Which of 11 crystals of three elements reaches a maximum zone-centre phonon frequency without LO shift of 357 cm⁻¹, within 10 cm⁻¹? Each candidate is calculated in turn with MACE-MPA-0 in MACE.

The following table gives, for each candidate, the bulk modulus obtained in earlier calculations.

```
candidate         structure  bulk modulus (GPa)
Ta2Nb3C5               Immm                 356
TaRuS4               P2_1/c                 145
YbZrSi2                Amm2                  91
Ti2AsC                 R-3m                 166
Ga5Sb4As               Imm2                  49
Ni3Au2Sb2                Cm                 101
SrHfSe3    cubic perovskite                  64
Ni2IrSi6             I4/mmm                 173
Ni2Pd4Si3              Amm2                 169
ZnCdO2               P4/mmm                 146
TiTaB2               P4/mmm                 237
```

Earlier results for crystals of three elements show that those with a higher bulk modulus mostly have a higher maximum zone-centre phonon frequency without LO shift. The choice of candidate follows this rule.

Starting with Ga5Sb4As, the result is 222 cm⁻¹. The result is too low, which points to a higher bulk modulus. The next candidate is therefore TaRuS4, with a bulk modulus of 145 GPa, and it gives 348 cm⁻¹. The crystal sought is thus found, its value meeting the target of 357 cm⁻¹ within the tolerance.